Searching crystals that contain aluminium for a target basal-plane phonon-limited resistivity at 300 K

Which of these 13 crystals that contain aluminium has a basal-plane phonon-limited resistivity at 300 K of 7.4 μΩ cm, to within 1.0 μΩ cm? We find out by calculating candidates one after another with r2SCAN in the unnamed code.

The Drude plasma energy for each candidate is already known from earlier calculations:

| candidate | structure | Drude plasma energy (eV) |
|---|---|---|
| AlNiCu2 | P4/mmm | 6.5 |
| AlAg | R-3m | 8.0 |
| Al3NiRh2 | P4/mmm | 5.0 |
| Ti3AlCu2 | P4/mmm | 4.3 |
| Al3NiPtRu | P4mm | 5.3 |
| Al2NiRu | P4/mmm | 5.0 |
| TiAl3Ni2 | P4/mmm | 4.5 |
| AlGaNi2 | P4/mmm | 7.3 |
| AlNi | CsCl type | 7.3 |
| Y3Mg2Al | P-3m1 | 3.2 |
| TiAl2Rh | P4/mmm | 4.9 |
| LaAlSi | P-6m2 | 2.4 |
| LaAlGa | P-6m2 | 3.8 |

Among crystals that contain aluminium, those with a higher Drude plasma energy mostly have a lower basal-plane phonon-limited resistivity at 300 K, judging by earlier results. That shapes which candidate we try.

1. For the first candidate, LaAlGa, the basal-plane phonon-limited resistivity at 300 K is 36.2 μΩ cm.
2. Too high. Next is AlGaNi2, whose Drude plasma energy is higher at 7.3 eV, and it gives 7.2 μΩ cm.

So this is the one, and the search ends here.